For AlSiCN (P3m1), I want to know at which share of Al replaced by In the Poisson's ratio equals 0.2497 to within 0.0030. I run MACE with MACE-MPA-0+D3(BJ) at a series of settings to find out. For this question I am limited to the settings 0, 33.3, 66.7 and 100 %, and I cannot place runs between them.

I started at 66.7 %, which gives 0.2731. The result lies above the target. To find out which way to go, I added a run at 33.3 %, with a result of 0.2514. This is within the tolerance, so I stopped the search after two runs.